Using PBEsol in GPAW 26.7.0, I search for the share of Sn replaced by Ge at which the mean nearest-neighbour distance of Sn2SeS (single layer) equals 2.46 Å, within 0.01 Å. For this question, I am limited to 0, 16.7, 50, 83.3 and 100 %.

My first run is at 100 %. The result is 2.44 Å.

The first run sat at one end of the available settings and fell short. That leaves me settings on one side only. The next is 83.3 %, and it gives 2.46 Å.

That meets the tolerance, and the search is complete.